### Screening of crystals that contain sulfur by minimum direct gap

The question is which of 15 crystals that contain sulfur has a minimum direct gap of 3.4 eV, within 0.1 eV. Candidates were calculated one after another with r2SCAN using VASP 6.6.1. Prior to these calculations, the structures were relaxed with PBEsol. Each candidate's mean atomic mass, known beforehand, is shown below.

| candidate | structure | mean atomic mass (u) |
|---|---|---|
| CaLiAgS2 | I-4m2 | 43.80 |
| Mg2SeS | R-3m | 39.91 |
| Pb2SeS | P3m1 | 131.36 |
| MgPb2SeS2 | P3m1 | 96.97 |
| RbLaS2 | R-3m | 72.12 |
| HgPb3S4 | R-3m | 118.80 |
| Cd4Te2SeS | Pm | 101.98 |
| Zr3HfS8 | Pmm2 | 59.05 |
| Ag4Bi4Se7S | R3m | 115.77 |
| BeCdSeS | R3m | 58.11 |
| CdZnS2 | P-4m2 | 60.48 |
| Pb5SeS4 | R-3m | 124.32 |
| MgCd2SeS2 | P3m1 | 65.37 |
| Ga2CS | R3m | 45.88 |
| Zr3HfS8 | P-43m | 59.05 |

Among crystals that contain sulfur, a higher mean atomic mass has been found in earlier results to go mostly with a smaller minimum direct gap, and the choice of candidates was guided accordingly.

First, MgPb2SeS2 was calculated, yielding a minimum direct gap of 1.0 eV.

A crystal with a lower mean atomic mass was needed after this low value, and Mg2SeS, at 39.91 u, was calculated, giving 3.4 eV.

Since the result corresponds to the target of 3.4 eV, this crystal was taken as the one sought.